The biaxial strain in the (0001) plane at which the band gap of Ga2TeSe (P6_3mc) reaches 0.67 eV, within 0.02 eV, is sought. It is determined by calculations with r2SCAN+rVV10 in the unnamed code. The available settings are restricted to -3, -1.5, 0, +1.5 and +3 %.

The first run, at 0 %, gives 0.89 eV. Too high a value is obtained, and with one run alone the direction cannot be judged. A second run at +1.5 % gives 0.67 eV. Agreement with the target within the tolerance is reached, and the search is closed, two runs having been made.